**Search over share of Se replaced by S for a chosen extinction coefficient at 193 nm in Ag4TeSe5 (I4/m)**

The question is which share of Se replaced by S gives Ag4TeSe5 (I4/m) an extinction coefficient at 193 nm of 1.639, within 0.005. It is answered by calculations with r2SCAN, carried out in VASP 6.6.1. Calculations are available only at the following settings: 0, 40, 60, 80 and 100 %.

The first setting tried is 40 %, and the value there is 1.607.

This is too low, and one run does not show which way to move, so a second run is made at 0 %. It gives 1.588.

Reversing direction, the next run is made at 60 %, and gives 1.641.

That is close enough to 1.639, and no further runs are made. In total three runs were needed.